Calculations with PBEsol in VASP, made for one candidate at a time, are used to identify which of 12 crystals that contain aluminium has a Drude plasma energy of 5.555 eV, within 0.090 eV.

Values of the Fermi velocity, taken from earlier calculations, are shown for every candidate in the table.

```
candidate	structure	mean Fermi velocity (×10⁵ m/s)
AlCo2Cu	P4/mmm	1.92
Al2CoCu	R3m	3.42
Hf2AlN	R-3m	5.19
HfAlC2	P-6m2	4.15
Al2CuPt	P3m1	6.90
AlTc2	I4/mmm	4.37
AlPtIr	P3m1	7.11
Nb2AlC	R-3m	4.15
Al3Mo	Cu3Au type	3.91
Al2CuIr	P3m1	6.49
TiAl	CsCl type	2.72
AlMo3	Cu3Au type	4.46
```

Earlier results for crystals that contain aluminium show that those with a higher Fermi velocity mostly have a higher Drude plasma energy, and this guides the choice.

The first candidate is Al2CuPt, with a calculated Drude plasma energy of 6.882 eV. A lower Fermi velocity is needed after this high result, and AlMo3, at 4.46 ×10⁵ m/s, is calculated next, giving 5.840 eV. The last two results, on a straight line, point to a Fermi velocity near 3.79 ×10⁵ m/s. Among the candidates not yet calculated, Al3Mo (3.91 ×10⁵ m/s) lies nearest and gives 5.616 eV. In total three runs were needed to find the crystal that was looked for.